The search concerns CdS (zinc blende): which strain along [111] under uniaxial stress gives a mean nearest-neighbour distance of 2.549 Å, within 0.001 Å? It is carried out with PET-OMat-S+D3(BJ) in UPET 0.3.1. Only the settings 0, +1.2, +2.4 and +3.6 % can be used for runs.

First, +2.4 % is tried, giving 2.545 Å.

So far the result is too low. It is known that stretching a crystal usually moves its atoms apart. The next setting was therefore +3.6 %, which gave 2.549 Å. This result lies within the tolerance, so no further runs are needed. Total: two runs.